Finding a crystal with a given Young's modulus among crystals that contain cadmium

Using MACE with MACE-MPA-0, we calculate the Young's modulus of 14 crystals that contain cadmium one at a time, until one reaches 72.32 GPa within 5.00 GPa.

Below, each candidate is listed with its mean nearest-neighbour distance from earlier calculations.

| candidate | structure | mean nearest-neighbour distance (Å) |
|---|---|---|
| MgCd2SnO4 | Pmm2 | 2.096 |
| ZnCdSiGeO6 | Pc | 1.895 |
| Mn2ZnCdTe4 | Pm | 2.752 |
| Mg2Zn2CdO5 | R3m | 2.011 |
| Cd6SeS5 | P-3m1 | 2.766 |
| CdPb2Se3 | P-3m1 | 2.997 |
| CdAu2GeTe4 | Amm2 | 2.746 |
| InCdSbS | R3m | 2.653 |
| Zn3Cd2Se4S | R3m | 2.488 |
| CsCdBr3 | cubic perovskite | 3.056 |
| CdZnS2 | I-42d | 2.416 |
| MgTi2CdO6 | R3 | 1.921 |
| CdCu2SnO4 | C2/m | 1.940 |
| Zn3CdO4 | I-42m | 2.033 |

The choice is guided by earlier results for crystals that contain cadmium: where the mean nearest-neighbour distance is larger, the Young's modulus is mostly lower.

First up is CsCdBr3: 30.67 GPa.

Below target, so we choose a smaller mean nearest-neighbour distance. Cd6SeS5 (2.766 Å) gives 77.59 GPa.

Too high. Moving to a larger mean nearest-neighbour distance, we try CdPb2Se3 (2.997 Å) and get 48.32 GPa.

Of all the crystals tried in three runs, Cd6SeS5 came closest, at 77.59 GPa. The results and the rule guiding the search point to a mean nearest-neighbour distance between 2.766 Å and 2.997 Å for the wanted crystal, yet no untried candidate lies in that window, so the search stops without a match.